Task: set the biaxial strain in the (010) plane so that the volume per atom of CsGaTe2 (C2/c) is 37.54 Å³, within 0.08 Å³. Method: PBEsol. Program: GPAW. The available settings are -3, -2, -1 and 0 %. No other setting can be run.

At 0 %, the first run gives 38.51 Å³. The value so far is too high. Since stretching a crystal usually gives it more volume, the next setting is −1 %. It gives 38.13 Å³. From the last two runs, a straight line puts the target at about −2.6 %. At −3 %, the closest setting, the run gives 37.33 Å³. The results at −3 % and −1 % bracket the target. So −2 % is next. Result: 37.73 Å³. The search ends without a match. The target 37.54 Å³ lies between the results for −3 % and −2 %. These are neighbouring settings. Both results miss the tolerance. Setting −2 % comes closest, at 37.73 Å³. Linear interpolation gives about −2.5 %.